# BaSr3HF7 (Amm2): adjusting share of Sr replaced by Pb to reach a chosen density

We want to find the share of Sr replaced by Pb at which the density of BaSr3HF7 (Amm2) reaches 6.152 g/cm³, within 0.100 g/cm³. To answer this, we run calculations with PBEsol in GPAW. Our runs are limited to the settings 0, 33.3, 66.7 and 100 %.

The first run, at 100 %, gives 7.039 g/cm³.

I start at one end of the range, and the result is too high. This leaves settings on one side only. With 33.3 %, the value becomes 5.276 g/cm³.

The last two runs suggest, by a straight line, that the target lies at about 66 %. We therefore run at 66.7 %, the closest available choice, and get 6.201 g/cm³.

This lies within the tolerance of the target, so the search ends after three runs.